We want the share of In replaced by Sc at which GaInO3 (P6_3/mmc) has a lattice parameter c of 12.10 Å, give or take 0.02 Å. To find it we run MACE-MPA-0 calculations with MACE. We're limited here, because the only settings available for a run are 0, 25, 50, 75 and 100 %.

We start at 75 %, which gives 11.92 Å. That's below the target. Since one run can't tell us the direction, we add a run at 50 %, which gives 12.04 Å. Since the last step went the right way without reaching the target, 25 % is next, and it gives 12.11 Å. This lands close enough to 12.10 Å, so we are done after three runs.